Density of HfSiC2 (R3m) versus strain along [0001] under uniaxial stress: search for a target value

Target: a density of 7.120 g/cm³ for HfSiC2 (R3m), within 0.005 g/cm³. The strain along [0001] under uniaxial stress is varied, and each run is calculated with MACE-MPA-0 in MACE 0.3.16. Only the settings -2, -1, 0, +1 and +2 % are accessible to the calculations.

Starting at -2 %, the result is 7.160 g/cm³. The current value is too high, and stretching a crystal usually lowers its density. The search therefore moves to -1 %, which yields 7.140 g/cm³. Fitting a straight line to the last two runs puts the target near 0.0 %. At 0 %, the nearest available setting, the result is 7.117 g/cm³. With 7.117 g/cm³ at 0 %, the search ends after three runs.